The question here is which of 10 crystals of three elements has an electronic permittivity of 2.200, to within 0.200. I calculated the electronic permittivity of the candidates one after another with PBEsol, using Quantum ESPRESSO 7.5.

The band gap of every candidate is known from earlier calculations and is given in the following table.

```
candidate                  band gap (eV)
GaInF6 (R-3)                        4.51
NaAsF6 (R-3)                        5.10
BaCO3 (Pnma)                        4.39
TiSi5N8 (F-43m)                     3.15
YAl3N4 (Cm)                         2.40
Na4I3Cl (Pm-3m)                     3.79
Si2SnC3 (Cmc2_1)                    2.38
CsSrH3 (cubic perovskite)           2.53
TiSnO4 (F-43m)                      3.92
Ca3MgF8 (Pm-3m)                     6.44
```

Among crystals of three elements, a larger band gap has in earlier calculations mostly gone together with a lower electronic permittivity, and I relied on this to choose the next candidate.

1. I started the search with TiSi5N8, whose electronic permittivity came out as 6.619.
2. Since the result is above the target, the next candidate was Ca3MgF8, with a larger band gap of 6.44 eV. This gave 2.296.

This crystal is therefore the one I was looking for.